Task: find the biaxial strain in the (001) plane at which PdTe (rock salt) has a volume per atom of 21.53 Å³ (tolerance 0.03 Å³). Calculations are run with r2SCAN+rVV10 in VASP 6.6.1. The available settings are limited to 0, +0.5, +1 and +1.5 %.

The first run is made at 0 %. Result: 21.36 Å³.
Because stretching a crystal usually gives it more volume, and the value obtained so far is too low, the search was moved to +1 %. This run gave 21.69 Å³.
The linear estimate is about +0.52 %. Nearest setting: +0.5 %. Result: 21.53 Å³.
This is within the tolerance, and the search ends.